Among 11 crystals of space group R3m, the workflow searches for one with a band gap of 0.87 eV within 0.06 eV. The band gap is obtained from revTPSS calculations in VASP, one candidate at a time.

Before the search begins, the formation energy of each candidate is taken from earlier calculations and listed in the table that follows.

| candidate | formation energy (eV/atom) |
|---|---|
| Si11Ge3 | 0.01 |
| Mg4Se3S | -1.35 |
| GePbTeS | -0.29 |
| BePbAs2 | 0.09 |
| BeGeAs2 | -0.12 |
| Al5As4P | -0.48 |
| TiNbCN | -1.20 |
| BeSnAs2 | -0.12 |
| HfTaSiC | -0.65 |
| BiFeO3 | -1.23 |
| Ge2Sn3C3 | 0.68 |

For crystals of space group R3m, earlier results indicate that the band gap is mostly smaller where the formation energy is higher. The search uses this to decide which candidate to try.

The first candidate is TiNbCN, with a calculated band gap of 0.00 eV.

The result is below the target. The search therefore moves to a crystal with a lower formation energy, Mg4Se3S (-1.35 eV/atom), which gives 2.88 eV.

From the last two points, a straight line predicts a formation energy of roughly -1.25 eV/atom. The nearest remaining crystal is BiFeO3, with -1.23 eV/atom. It yields 0.90 eV.

This value matches 0.87 eV within the tolerance, so this crystal is the one that was looked for.